We want to find the thickness of a film with (11-20) faces at which the electron affinity of Zn4SeS3 (P3m1) reaches 3.01 eV, within 0.01 eV. To answer this, we run HSE06@PBE calculations in GPAW 26.7.0. All structures had first been relaxed with LDA, and the calculations were then done on those structures. Keep in mind that runs are possible at 3.8, 5.7, 7.6 and 9.5 Å and at no other settings.

The first run, at 5.7 Å, gives 2.99 eV.

That lies below the target. To see which direction helps, we add a run at 7.6 Å, and obtain 3.02 eV.

Since this falls within the tolerance, the search ends after two runs.